Question: what biaxial strain in the (001) plane gives TaWN2 (Cm) an in-plane stress of -4.1 GPa, within 0.8 GPa? The runs below use PBEsol as implemented in Quantum ESPRESSO. I can run calculations only at the following settings: -1.6, -0.8, +0.8 and +1.6 %.

Starting at +0.8 %, I get 4.0 GPa. My current result is too high, and more stretching needs more tensile stress. I therefore chose -0.8 % and obtained -4.4 GPa. This result lies within the tolerance of the target, and I stop after two runs. Between the runs, an interpolation puts the exact value of -4.1 GPa at about -0.743 %.